This section determines, by calculation with revPBE in FLEUR MaX-R8.1, the biaxial strain in its plane that gives GeSeS (single layer) a band gap of 0.285 eV to within 0.020 eV. The crystal structures had previously been relaxed with PBE. At settings other than -3, 0, +1.5 and +3 %, no runs could be done.

Starting at +3 %, one obtains 0.376 eV. The first run was made at one end of the available range of settings, and its value was too high. Only settings on one side therefore remain, and the next run, at +1.5 %, gives 0.287 eV. This lies within the tolerance, and the search ends after two runs.